Tuning the mean nearest-neighbour distance of MgI2 (single layer) by share of I replaced by Br

The question is at which share of I replaced by Br the mean nearest-neighbour distance of MgI2 (single layer) reaches 2.932 Å, within 0.010 Å. Calculations with PBEsol in SIESTA answer it. Runs are available only at 0, 37.5, 62.5, 87.5 and 100 %.

Run one is at 87.5 % and gives 2.709 Å. This lies below the target. A single run cannot show the trend, so the next run is at 37.5 %. The result is 2.798 Å. The last change helped, but not enough. The next setting is 0 %. There the value is 2.933 Å. The search finished after three runs. The last result is within the tolerance. Between the runs, interpolation gives about 0.3 % for exactly 2.932 Å.